Here the search is over 12 crystals that contain magnesium for a formation energy of -1.72 eV/atom, allowing 0.09 eV/atom. The calculations are done one at a time with r2SCAN in the unnamed code.

For each candidate we already have the volume per atom from earlier calculations:

| candidate | structure | volume per atom (Å³) |
|---|---|---|
| CaMg5GeSnO2 | Amm2 | 16.63 |
| MgAg2GeTe4 | I-42m | 32.01 |
| MgCd2Se2S | I-4m2 | 26.79 |
| MgSiO3 | Cmcm | 8.12 |
| SrMg2InGe | I4mm | 25.49 |
| MgZnCd4Te6 | Cm | 33.82 |
| MgZn2Te3 | P6_3mc | 30.28 |
| MgO | zinc blende | 11.88 |
| Mg4Zn3O7 | R-3m | 9.48 |
| MgZn2Cd3O6 | P31m | 13.94 |
| Mg3Zn2O5 | C2/m | 9.46 |
| MgFeF4 | Cmmm | 11.50 |

Earlier results for crystals that contain magnesium suggest that a larger volume per atom usually goes with a higher formation energy, and we use that to guide the choice.

Starting with SrMg2InGe, the calculated formation energy is -0.47 eV/atom. Since the result is too high, I moved to a crystal with a smaller volume per atom, namely MgZn2Cd3O6 (13.94 Å³), which gives -1.56 eV/atom. From a straight line through the two most recent results, the target should sit at a volume per atom of about 12.24 Å³. The best match left is MgO at 11.88 Å³, giving -2.82 eV/atom. To sum up the three runs: the results and the search rule point to a volume per atom somewhere between 11.88 Å³ and 13.94 Å³ for the crystal we want. Looking through the candidates not yet tried, none has a volume per atom in that interval. The best result so far remains -1.56 eV/atom, for MgZn2Cd3O6.